Screening the surface energy of films that contain tin

Among 13 films that contain tin, we seek one whose surface energy is 0.50 J/m² within 0.06 J/m², calculating candidates one by one with PET-OMat-S in UPET. Earlier calculations provide the mean nearest-neighbour distance of all candidates, as summarized below.

| candidate | crystal structure | film | mean nearest-neighbour distance (Å) |
|---|---|---|---|
| CuAgAuSn(11-20) | P3m1 | 4.2 Å | 2.6200 |
| Si3GeSn2C4(11-20) | P3m1 | 5.2 Å | 1.9591 |
| Ni2AuSn(110) | Heusler | 6.5 Å | 2.6337 |
| SnPb4TeSe4(010) | R3m | 8.7 Å | 2.8901 |
| CuAuSn(100) | I4/mmm | 8.1 Å | 2.6787 |
| Cs2SnI6(111) | Fm-3m | 13.9 Å | 3.1821 |
| SiSnC2(11-20) | R3m | 6.6 Å | 1.9072 |
| Mn2WSn(110) | Heusler | 8.6 Å | 2.5566 |
| TaSi2SnC2(11-20) | P3m1 | 4.7 Å | 1.9978 |
| GeSnSb2Te5(010) | Cm | 9.3 Å | 2.9046 |
| SiGe3SnPb2C(010) | Amm2 | 12.4 Å | 2.3822 |
| GeSnN2(010) | Ima2 | 11.7 Å | 1.9420 |
| NiAuSn(001) | I4/mmm | 6.3 Å | 2.6831 |

The choice is guided by earlier results for films that contain tin: in these, a larger mean nearest-neighbour distance mostly comes with a lower surface energy.

The search opens with CuAgAuSn(11-20), at 0.68 J/m². Since the result exceeds the target, the next choice is CuAuSn(100), whose mean nearest-neighbour distance of 2.6787 Å is larger. It yields 0.75 J/m². Contrary to the rule of thumb, CuAuSn(100) takes the value further from the target, which shows that the mean nearest-neighbour distance alone does not decide it. The search goes on. A value that is too high calls for a larger mean nearest-neighbour distance, so SnPb4TeSe4(010), whose mean nearest-neighbour distance is 2.8901 Å, is calculated next, giving 0.21 J/m². From a linear estimate, the target should correspond to a mean nearest-neighbour distance of about 2.7766 Å. Next is NiAuSn(001), whose mean nearest-neighbour distance of 2.6831 Å is nearest to that, giving 0.53 J/m². With this result the crystal sought is found, and no further candidates are examined.